Selection of films with (101) faces by electron affinity

Among 8 films with (101) faces, one is sought whose electron affinity equals 3.11 eV, to within 0.08 eV. Candidates are calculated one after another with HSE06@PBE, using GPAW. The calculations rest on crystal structures obtained beforehand by relaxation with PBE. Previous calculations have established the band gap of each candidate, and these values are summarized in the table.

```
candidate,crystal structure,film,band gap (eV)
ZnIn2Se4(101),I-42m,10.5 Å,1.814
Bi2SeO2(101),I4/mmm,11.2 Å,2.060
KInTe2(101),I4/mcm,11.4 Å,1.968
Cs2SnI4Br2(101),I4/mmm,20.5 Å,1.302
HfO2(101),P4_2/nmc,11.9 Å,5.991
Bi2SO2(101),I4/mmm,11.1 Å,2.523
SnO2(101),rutile,10.8 Å,1.991
In2CdSe4(101),I-42m,10.6 Å,1.779
```

Earlier results for films with (101) faces show that those with a larger band gap mostly have a smaller electron affinity, and this tendency guides the choice of candidates. The first calculation concerns Bi2SO2(101) and yields an electron affinity of 2.90 eV. As the result is too low, Bi2SeO2(101) is chosen next, its band gap of 2.060 eV being smaller. It produces 3.08 eV. With this value the search is complete, as this crystal meets the requirement.